### Finding the share of Ga replaced by Ge that gives GaP (zinc blende) a target lattice parameter a

For GaP (zinc blende), we search for the share of Ga replaced by Ge that gives a lattice parameter a of 5.4529 Å within 0.0010 Å, using PBEsol in the unnamed code. For this question, the data set offers runs at 0, 6.25, 12.5 and 25 % and nowhere else.

We start at 25 % and obtain 5.4684 Å.

A value that is too high at the outermost setting leaves only one direction open. The search therefore tries 6.25 % next and obtains 5.4430 Å.

The last two runs, joined by a straight line, point to about 13.6 %. The closest available setting, 12.5 %, gives 5.4534 Å.

The result is close enough to the target, and no further run is needed.